The maximum atomic spin moment of VSnSe2S2 (P3m1) as a function of biaxial strain in the (0001) plane

Using LDA in CP2K, I searched for the biaxial strain in the (0001) plane that brings the maximum atomic spin moment of VSnSe2S2 (P3m1) to 1.44 μB, within 0.01 μB. Before these calculations, the crystal structures were relaxed with r2SCAN+D3(BJ). The available settings are -1.6, -0.8, 0, +0.8 and +1.6 %. No runs are possible between or beyond these values.

The first run, at 0 %, gave 1.41 μB. The result lies below the target, but one run says nothing about the direction, so I added a run at -1.6 %. That gave 1.35 μB.

Drawing a straight line through the last two results, I expected the target near +0.80 %. The closest setting I could use was +0.8 %, which gave 1.44 μB. Since this lies within the tolerance, no further runs were needed. The search took three runs in total.